Target: a uniaxial stress of 3.766 GPa for BaTiO3 (P4mm), within 0.700 GPa. Setting to vary: strain along [110] under uniaxial stress. Each value is calculated with LDA in Quantum ESPRESSO 7.5. Only -2.4, -1.2, +1.2 and +2.4 % can be used as settings.

At +2.4 %, the first run gives 6.816 GPa.

The value so far is too high. Since more stretching needs more tensile stress, the next setting is +1.2 %. It gives 3.513 GPa. The result lies within the tolerance, so the search is over.